Selection of a crystal with a prescribed minimum direct gap from crystals of space group Amm2

This record addresses the following question: which of 9 crystals of space group Amm2 has a minimum direct gap of 3.1 eV, within 0.1 eV? The minimum direct gap is calculated for one candidate at a time with rev-vdW-DF2 in Quantum ESPRESSO. Earlier calculations give the following values of formation energy for the candidates.

| candidate | formation energy (eV/atom) |
|---|---|
| AlB2N3 | −1.02 |
| Pb2AsI | −0.20 |
| InBAsN | −0.08 |
| InAgBrCl | −0.67 |
| GaBAsN | −0.24 |
| MgPb5Se2S4 | −0.65 |
| Al3B5N8 | −0.97 |
| SnPbTeS | −0.37 |
| Sc3AlB2N6 | −0.82 |

In earlier results for crystals of space group Amm2, the minimum direct gap was mostly smaller when the formation energy was higher. This tendency is used to select among the candidates.

Calculated first, SnPbTeS has a minimum direct gap of 0.6 eV.

This result is too low. A crystal with a lower formation energy is therefore next. This is AlB2N3, with a formation energy of −1.02 eV/atom. It gives 3.0 eV.

With this result the target of 3.1 eV is met within the tolerance, and this crystal is therefore the answer.